This entry records a search for the biaxial strain in the (0001) plane at which Si3Ge7 (R3m) has a mean nearest-neighbour distance of 2.3745 Å, to within 0.0030 Å. All runs use Tersoff in LAMMPS 22 Jul 2025. The accessible settings are limited to -3, -1.5, 0, +1.5 and +3 %, and the answer is therefore confined to these values.

The first run, at 0 %, gave 2.4093 Å. Since the value so far is too high and stretching a crystal usually moves its atoms apart, the search continued with -1.5 %. This run gave 2.3928 Å. A straight line through the last two runs reaches the target at about -3.2 %. The nearest available setting, -3 %, gave 2.3737 Å. The target is thus met within the tolerance, and the search concludes.